The question addressed here is which share of P replaced by Sb gives Nb2Cd3P4 (P-43m) a density of 6.250 g/cm³, to within 0.050 g/cm³. Runs are carried out with PET-OMAD-S in UPET. It should be borne in mind that the workflow permits runs at 0, 25, 50, 75 and 100 % alone.

Run one is made at 100 % and gives 6.589 g/cm³. Next is 75 %, which gives 6.497 g/cm³. It was chosen because the first run, at an extreme of the range, gave a value above the target, so only one side of the range was left to search.

The last two points, joined by a straight line, meet the target at around 8 %. Taking the nearest available setting, 0 %, the result is 5.569 g/cm³. On a linear estimate from the two most recent runs, the target lies near 55 %. A run at 50 %, the nearest available setting, gives 6.281 g/cm³. This falls within tolerance, so the search is complete after four runs.